Which of the crystals of three elements has the minimum direct gap we want?

Among 11 crystals of three elements, which one has a minimum direct gap of 0.9 eV, within 0.1 eV? I find out with r2SCAN+D3(BJ) calculations in VASP 6.6.1, one crystal at a time.

For each candidate, the volume per atom is known from earlier work, and I collect the values in the following table.

```
candidate          volume per atom (Å³)
MgSnO2 (P4/nmm)                    14.3
Sb4Se3S3 (Pmn2_1)                  26.1
InSb3Te6 (Cm)                      32.4
GaIn3Te4 (Pm)                      34.4
HfPt2S6 (P-31m)                    20.7
W2SeS3 (Imm2)                      18.6
ScSbSe3 (R3m)                      25.4
Al2SeS (P-3m1)                     23.2
In4Se3S (Pm)                       28.8
PtSnSe4 (P2/m)                     23.6
Bi4Sb2Se3 (P-3m1)                  30.1
```

In earlier results for crystals of three elements, the volume per atom and the minimum direct gap mostly move in opposite directions: a larger volume per atom usually means a smaller minimum direct gap. I let this guide the search.

1. Starting with InSb3Te6, I find 0.7 eV.
2. The result is below the target. I therefore choose Bi4Sb2Se3, with a smaller volume per atom of 30.1 Å³, and get 0.7 eV.
3. I need a higher value, so I go to a crystal with a smaller volume per atom. For Sb4Se3S3, with 26.1 Å³, I get 1.3 eV.
4. The last two results, joined by a straight line, point to a volume per atom of about 28.8 Å³. I pick In4Se3S, the nearest remaining candidate with 28.8 Å³, which gives 0.9 eV.

With this result I have found the crystal I was looking for.